### Share of Si replaced by Ga needed for the target lattice parameter a of Si5Ge (Pm)

The task is to find the share of Si replaced by Ga giving Si5Ge (Pm) a lattice parameter a of 6.754 Å, to within 0.002 Å. Runs are done with MACE-MPA-0 in MACE. At present, runs can be done only at 0, 2.5, 5 and 10 %.

The first run, at 10 %, gives 6.790 Å. Result of the first run: too high, at the end of the range of settings. The search therefore continues on the one remaining side, with 5 %, which gives 6.763 Å.

A straight line through the last two results meets the target at about 3.3 %, so we run at the nearest available setting, 2.5 %, and get 6.755 Å. That lies within tolerance of the target of 6.754 Å. The search ends after three runs.

Each run from this report appears below in the sequence in which it was made.

```
share replaced (%)  a (Å)
10                  6.790
5                   6.763
2.5                 6.755
```